Goal: an electron affinity of 3.83 eV for WMoSe4 (single layer), within 0.01 eV, by varying the strain along the line at right angles to a shortest lattice vector under uniaxial stress. All runs use WC in Quantum ESPRESSO 7.5. Structure relaxation was done separately, with PBE. Calculations can be run at 0, +0.75, +1.5 and +2.25 % and at no other settings.

Starting at 0 %, the result is 3.79 eV. Result of the first run, at the edge of the range: too low. The search therefore moves to the only side left and runs +1.5 %, obtaining 3.87 eV. The linear estimate from the last two runs is about +0.75 %. The next run uses the nearest available setting, +0.75 %, and gives 3.83 eV. Result at +0.75 %: 3.83 eV. This meets the target, and the search ends after three runs.